# Which strain along [110] under uniaxial stress gives AlAs (zinc blende) the volume per atom we want?

At which strain along [110] under uniaxial stress does the volume per atom of AlAs (zinc blende) reach 22.533 Å³, within 0.020 Å³? I answer this with PBEsol calculations in GPAW 26.7.0. Runs are available at -3.6, -2.4, -1.2 and 0 % and at no other setting.

My first run, at 0 %, gives 22.965 Å³. With the value too high, I look at what we know: stretching a crystal usually gives it more volume. This points me to -2.4 %, and that run gives 22.688 Å³. The linear estimate from the last two runs is about -3.7 %. I use -3.6 %, the nearest available setting, which gives 22.541 Å³. This meets the target of 22.533 Å³ within the tolerance, and the search stops.